The task is to find which of 9 films with (11-20) faces that contain arsenic has an ionisation energy of 5.34 eV, within 0.02 eV. The ionisation energy is calculated for one candidate at a time with SCAN in VASP. These calculations start from structures relaxed with another method, PBEsol. Earlier calculations give the band gap of each candidate, listed below.

```json
[
  {"candidate": "AlGa3AsP3(11-20)", "crystal structure": "R3m", "film": "3.9 Å", "band gap (eV)": 2.07},
  {"candidate": "In2SbAs(11-20)", "crystal structure": "P3m1", "film": "8.9 Å", "band gap (eV)": 1.14},
  {"candidate": "Mg2AsI(11-20)", "crystal structure": "P3m1", "film": "8.2 Å", "band gap (eV)": 1.70},
  {"candidate": "Mg2AsCl(11-20)", "crystal structure": "R3m", "film": "4.4 Å", "band gap (eV)": 2.02},
  {"candidate": "LiInAsCl(11-20)", "crystal structure": "R3m", "film": "8.4 Å", "band gap (eV)": 1.89},
  {"candidate": "GaInAs2(11-20)", "crystal structure": "R3m", "film": "4.2 Å", "band gap (eV)": 1.77},
  {"candidate": "Al2SbAs(11-20)", "crystal structure": "R3m", "film": "10.5 Å", "band gap (eV)": 0.66},
  {"candidate": "Al3SbAs2(11-20)", "crystal structure": "P3m1", "film": "10.3 Å", "band gap (eV)": 0.73},
  {"candidate": "AlIn2AsP2(11-20)", "crystal structure": "P3m1", "film": "6.1 Å", "band gap (eV)": 0.76}
]
```

The choice of candidate follows a trend from earlier results for films with (11-20) faces that contain arsenic: where the band gap is larger, the ionisation energy is mostly higher as well. The first candidate is Mg2AsI(11-20), with an ionisation energy of 5.07 eV. The result is too low, so the next candidate has a larger band gap: Mg2AsCl(11-20), with 2.02 eV. It gives 5.56 eV. The last two results define a straight line that meets the target at a band gap of about 1.88 eV. The nearest remaining candidate, LiInAsCl(11-20) at 1.89 eV, yields 5.40 eV. A straight line through the last two results puts the target at a band gap of about 1.84 eV. Of the remaining candidates, GaInAs2(11-20) comes nearest, at 1.77 eV, and gives 5.34 eV. The value meets the target 5.34 eV within the tolerance, so this crystal is the result of the search.